Which biaxial strain in the (0001) plane brings the density of In2Te3 (R-3m) to 6.861 g/cm³, within 0.010 g/cm³? PBE+D3(BJ) calculations in VASP 6.6.1 are made at several settings to find out. Runs are available only at -1.2, 0, +1.2 and +2.4 %.

The run at 0 % comes first and gives 6.785 g/cm³. So far the value was too low. The next setting, -1.2 %, lies on the side indicated by the fact that stretching a crystal usually lowers its density. Its result was 6.865 g/cm³. The value is close enough to the target, so no further run is needed. The search took two runs. Exactly 6.861 g/cm³ would follow at about -1.14 %, by interpolation between the runs.